Using tblite with GFN1-xTB, I determine which of 13 crystals that contain phosphorus has an estimated Vickers hardness of 19.5 GPa, to within 0.1 GPa, by calculating one candidate after another. Earlier calculations give the following bulk modulus for the candidates.

\begin{tabular}{lr}
\hline
candidate & bulk modulus (GPa) \\
\hline
Al5GaAs5P (Pmm2) & 66.2 \\
Al4SbAsP2 (Pmm2) & 69.0 \\
Al6As5P (Cm) & 68.0 \\
Al7As2P3N2 (Imm2) & 73.0 \\
Al4SbP3 (Amm2) & 71.5 \\
AlP (R-3m) & 55.8 \\
Ga2InP3 (Imm2) & 71.6 \\
Al2GaIn3P6 (P3m1) & 69.1 \\
Al4GaIn3As2P6 (Cm) & 68.4 \\
Al2In3AsP4 (Cm) & 65.7 \\
Al3In2AsP4 (R3m) & 66.8 \\
AlGaIn2P4 (P3m1) & 70.2 \\
B5P4N (R3m) & 184.8 \\
\hline
\end{tabular}

In earlier results for crystals that contain phosphorus, the ones with a higher bulk modulus have mostly shown a higher estimated Vickers hardness. This guides which candidate I try next. I begin with Al6As5P and obtain an estimated Vickers hardness of 4.4 GPa. The value is below the target. I move to B5P4N, whose bulk modulus is higher (184.8 GPa), and obtain 19.5 GPa. The result is close enough to 19.5 GPa, so this crystal is my answer.